Our question: among 12 films that contain aluminium, which one has an ionisation energy of 6.3 eV, to within 0.1 eV? Each candidate is calculated separately with PBE0@PBE in GPAW 26.7.0. Before these calculations, the crystal structures had been relaxed with a different method, PBE. The following table collects the band gap of each candidate from earlier calculations.

| candidate | crystal structure | film | band gap (eV) |
|---|---|---|---|
| Al3As2P(11-20) | P3m1 | 6.0 Å | 1.682 |
| Al2Ga3As5(100) | Imm2 | 6.1 Å | 1.552 |
| Al2Ga2InAs5(010) | Cm | 6.2 Å | 1.692 |
| AlGa4P5(100) | Imm2 | 3.9 Å | 3.401 |
| Al3PN2(110) | Cmc2_1 | 5.0 Å | 3.528 |
| AlGaO3(0001) | R-3 | 17.9 Å | 6.086 |
| AlGa2P3(100) | Cmc2_1 | 11.6 Å | 3.076 |
| GaAlAs2(100) | C2 | 20.3 Å | 2.263 |
| HfAlN2F(11-20) | P-6m2 | 10.0 Å | 2.336 |
| AlN(11-20) | – | 8 Å, Al at the surface | 4.644 |
| AlP(10-10) | wurtzite | 6.7 Å | 3.281 |
| Al5Sb2As3(110) | – | 10 Å, Sb at the surface | 1.469 |

A useful pattern from earlier results: among films that contain aluminium, a larger band gap mostly comes with a higher ionisation energy. We will use this as a guide. Starting with Al2Ga2InAs5(010), we get an ionisation energy of 5.9 eV. The result is below the target. Following the rule of thumb, we move to a larger band gap and choose HfAlN2F(11-20) (2.336 eV), which gives 5.4 eV. With HfAlN2F(11-20), the search moved away from the target despite the rule of thumb. The band gap does not decide everything, and we continue. We are below the target, so we go to AlGa4P5(100), whose band gap of 3.401 eV is larger. This gives 6.5 eV. If the band gap and the result were linked by a straight line, the target would sit at about 3.207 eV. We choose AlP(10-10), whose band gap of 3.281 eV is closest, and get 6.6 eV. For AlP(10-10) the value went the wrong way, which the rule of thumb did not predict. This shows the band gap is only part of the story, and the search continues. To bring the value down toward the target, we try AlGa2P3(100), with a smaller band gap of 3.076 eV. The result is 6.3 eV. After five runs, we have our answer: AlGa2P3(100), with 6.3 eV, meets the target of 6.3 eV.